Goal: the strain along [001] under uniaxial stress at which the volume per atom of Al4As3P (P-43m) reaches 22.427 Å³, within 0.010 Å³. Calculations use PBEsol in VASP. The choice is limited to -2, -1, 0, +1 and +2 %. Runs at other settings are not possible.

At 0 %, the first calculation gives 22.274 Å³. The result is too low. From physics, stretching a crystal usually gives it more volume. That points to +2 % as the next setting. +2 % gives 22.422 Å³. This is close enough. The search is complete after two runs.